Which share of Co replaced by Pt gives Co (hcp) a distance to the site's neighbours of 2.5702 Å, to a tolerance of 0.0020 Å? Runs with CHGNet 0.3.0 in the chgnet package settle the question. Calculations are available at the following settings only: 0, 2.78, 4.17 and 6.25 %.

The initial run is made at 0 % and gives 2.4884 Å. The search began at the end of the range. That first value was too low. So the remaining settings all lie on one side. Next comes 2.78 %, which gives 2.5617 Å. Since the last step helped but fell short, the setting is taken further, to 4.17 %, where the result is 2.5650 Å. A straight line through the last two runs reaches the target at about 6.4 %. The nearest available setting, 6.25 %, gives 2.5699 Å. That result lies within the tolerance, and the search is complete.